# Finding the strain along [0001] under uniaxial stress that gives NiPt (WC type) the wanted volume per atom

The question is at which strain along [0001] under uniaxial stress the volume per atom of NiPt (WC type) reaches 13.385 Å³, within 0.010 Å³. We answer it with MEAM calculations in LAMMPS 22 Jul 2025. Runs exist for 0, +1.2, +2.4 and +3.6 %. Those are the only settings we can pick from.

So first we try +3.6 %. That gives 13.462 Å³. The current value is too high. It is known that stretching a crystal usually gives it more volume. Following that, the next setting is +2.4 %, with a result of 13.379 Å³. This result is within the tolerance, which ends the search.